The number of layers at which the electron affinity of MoS2 (P6_3/mmc) reaches 4.30 eV within 0.01 eV is sought. It is determined by r2SCAN+rVV10 calculations with VASP. All structures had been relaxed with PBE+D3(BJ) before the values were calculated. The settings available for runs are limited to 1, 2, 3 and 5 layers.

At 1 layer, a value of 4.23 eV is obtained. With the end of the range already tried and found too low, the remaining settings all lay on one side. Of these, 3 layers was chosen next. It gave 4.39 eV.

A run at 2 layers, between 1 layer and 3 layers where the target lies, yields 4.30 eV. This is within the tolerance, and the search ends.